Among 11 films that contain caesium, one with an ionisation energy of 5.880 eV, within 0.200 eV, was sought. Each candidate was calculated in turn with r2SCAN in VASP. Relaxed structures were taken from prior PBE calculations. The table below lists the band gap of the candidates, taken from earlier calculations.

| candidate | crystal structure | film | band gap (eV) |
|---|---|---|---|
| Cs2TeCl6(111) | Fm-3m | 18.7 Å | 3.04 |
| CsRbClF(110) | P4mm | 12.6 Å | 5.34 |
| CsTl2I3(110) | – | 10 Å, Tl at the surface | 2.15 |
| CsRb2I3(110) | – | 10 Å, Rb at the surface | 3.70 |
| Cs3Na6B3Se2O7(100) | – | 9 Å, Se at the surface | 2.17 |
| CsKO(11-20) | – | 8 Å, K at the surface | 0.66 |
| CsRbO(11-20) | – | 8 Å, Rb at the surface | 0.58 |
| CsNaF2(11-20) | R-3m | 9.5 Å | 5.29 |
| CsK2I3(110) | – | 10 Å, K at the surface | 3.56 |
| CsMgCl3(11-20) | – | 7 Å, Cl at the surface | 5.63 |
| Cs2RbTlI4(11-20) | – | 11 Å, Tl at the surface | 3.94 |

Among films that contain caesium, a larger band gap mostly went with a higher ionisation energy in earlier results, and the search made use of this.

The search started from CsKO(11-20), which gave 1.758 eV.

The result was below the target, and the next candidate was chosen with a larger band gap. This was CsRbClF(110) (5.34 eV), which gave 6.106 eV.

A linear estimate from the last two results placed the target near a band gap of 5.10 eV. The closest remaining candidate was CsNaF2(11-20), at 5.29 eV, which gave 5.737 eV.

This crystal satisfied the target within the tolerance, and no further candidates were checked.